We want to find, among 11 films that contain barium, a crystal whose work function is 3.70 eV, allowing 0.05 eV. The work function is calculated for one candidate after another with PBE in VASP 6.6.1.

The table below gives the mean nearest-neighbour distance of the candidates, as found in earlier calculations.

| candidate | crystal structure | film | mean nearest-neighbour distance (Å) |
|---|---|---|---|
| BaCaSi4(11-20) | – | 8 Å, Ba at the surface | 2.63 |
| Ba2Sb(100) | I4/mmm | 7.9 Å | 3.56 |
| BaSrMg2(010) | Cm | 4.1 Å | 3.43 |
| Ba4BiSb(100) | I4mm | 10.7 Å | 3.55 |
| BaCoCuAs2(100) | I-4m2 | 6.2 Å | 2.53 |
| BaTaS3(10-10) | – | 12 Å, S at the surface | 2.63 |
| BaNi2As2(001) | C2/m | 4.0 Å | 2.46 |
| BaNa9(11-20) | P-6m2 | 3.9 Å | 3.48 |
| BaCo2As2(101) | I4/mmm | 7.6 Å | 2.48 |
| BaCuSbF(100) | P4/nmm | 4.5 Å | 2.57 |
| BaNiS2(100) | P4/nmm | 4.4 Å | 2.41 |

Earlier results for films that contain barium show that those with a larger mean nearest-neighbour distance mostly have a smaller work function, and this guides the choice.

1. First we calculate Ba4BiSb(100) and obtain 2.17 eV.
2. That is too low, so we turn to a crystal with a smaller mean nearest-neighbour distance: BaNiS2(100), whose mean nearest-neighbour distance is 2.41 Å. It gives 3.71 eV.

This crystal satisfies the requirement, and we can stop after two runs.